Tuning the lattice parameter a of MgIn2S4 (spinel) through the share of In replaced by Al

The question was which share of In replaced by Al brings the lattice parameter a of MgIn2S4 (spinel) to 10.6164 Å, give or take 0.0300 Å. I answered it with PET-OMAD-S runs in UPET. Keep in mind that the settings are limited to 0, 25, 50, 75 and 100 %.

The starting point was 100 %, which gave 10.1520 Å. My first run was at an end of the range. The value came out too low. That leaves settings on one side only, so I moved to 50 %. It gives 10.4575 Å. A straight line through the two latest results hits the target near 24 %. The nearest setting is 25 %, and there the result was 10.6095 Å. This lies within the tolerance of the target. The search took three runs.

All runs are in the table below, first to last.

| share replaced (%) | a (Å) |
|---|---|
| 100 | 10.1520 |
| 50 | 10.4575 |
| 25 | 10.6095 |